Which pressure gives NaLiNb2O6 (R3) a volume per atom of 11.04 Å³? The tolerance is 0.03 Å³. Runs with PBEsol in VASP 6.6.1 settle this. The permitted settings are 0, 1.5, 3, 4.5 and 6 GPa. Runs at other settings are not possible.

The first run, at 6 GPa, gives 10.81 Å³. It is known that pressure lowers the volume per atom. The value reached so far is too low. The next run therefore uses 3 GPa. Its result is 11.05 Å³.

This lies within the tolerance, and the search ends. Interpolating between the runs gives about 3.13 GPa for exactly 11.04 Å³.